### Tuning the lattice parameter c of Sn3N4 (P6_3/m) by share of Sn replaced by Ge

This section asks which share of Sn replaced by Ge gives Sn3N4 (P6_3/m) a lattice parameter c of 3.082 Å, within 0.020 Å, and answers it with PET-OMAD-S calculations in UPET 0.3.1. Calculations can be done at 0, 16.7, 66.7, 83.3 and 100 % and at no other setting.

Starting at 0 %, the result is 3.435 Å. A value that is too high at the outermost setting leaves a single direction open. The search therefore continues with 16.7 % and obtains 3.368 Å. A linear estimate from the last two runs puts the target at about 88 %. The nearest available setting, 83.3 %, gives 3.137 Å. A straight line through the last two runs reaches the target at about 99 %. The nearest setting available is 100 %, which gives 3.084 Å. This agrees with 3.082 Å to within the tolerance, and the search is complete.

All runs described in this section are collected in the following table in the order they were carried out.

```
share replaced (%)	c (Å)
0	3.435
16.7	3.368
83.3	3.137
100	3.084
```